### Finding the biaxial strain in the (010) plane that gives Si4Ge3Sn (Pmm2) the wanted mean nearest-neighbour distance

So here's the problem: for Si4Ge3Sn (Pmm2), what biaxial strain in the (010) plane gives a mean nearest-neighbour distance of 2.474 Å, to within 0.002 Å? We'll work it out with GFN1-xTB calculations in tblite 0.8.0. Runs exist for 0, +1.5, +3 and +4.5 %. Those are the only settings we can pick from.

So first we try +1.5 %. That gives 2.469 Å. The current value is too low. It is known that stretching a crystal usually moves its atoms apart. Following that, the next setting is +4.5 %, with a result of 2.484 Å. A linear estimate from the last two points puts the target near +2.5 %. So we go to +3 %, the closest available setting, and get 2.477 Å. Between +1.5 % and +3 % there is no other setting to try, and the target of 2.474 Å lies between their results. Neither is within the tolerance. The best we have is +3 %, with 2.477 Å. A straight-line interpolation suggests the target would sit near +2.4 %.

To keep track, the table below lists every run so far in the order it was carried out.

```
strain (%)  mean nearest-neighbour distance (Å)
1.5                                       2.469
4.5                                       2.484
3                                         2.477
```